**Finding a target band gap among crystals that contain selenium**

The task is to find which of 10 crystals that contain selenium has a band gap of 1.277 eV, within 0.050 eV. We calculate the band gap one candidate at a time with revTPSS in VASP. The structures are relaxed with PBEsol first and then used as they are.

The following table gives the mean atomic mass of every candidate.

```
candidate,structure,mean atomic mass (u)
InSe,NiAs type,97
Hg2TeSe,P-4m2,152
MgCd2SeS2,P3m1,65
Zn2SeS,P3m1,60
Hg2SeS,P3m1,128
Cd2TeSe,P-4m2,108
Cd2SeS,P3m1,84
YAlSe3,P6_3/mmc,71
SnSe,rock salt,99
Pb5Te2Se2S,R3m,148
```

Within crystals that contain selenium, a higher mean atomic mass mostly means a smaller band gap, as earlier results show. This trend steers the selection. We start with SnSe, which gives 0.000 eV. The result falls short of the target. We move to a lower mean atomic mass and take Zn2SeS (60 u), which yields 1.766 eV. Fitting a straight line to the last two points gives a mean atomic mass of roughly 71 u. Of the remaining crystals, YAlSe3 comes closest at 71 u. It yields 0.359 eV. The straight line through the two latest results hits the target near a mean atomic mass of 64 u. MgCd2SeS2, at 65 u, is the nearest remaining choice and returns 1.282 eV. That value meets the target, which identifies this crystal and ends the search.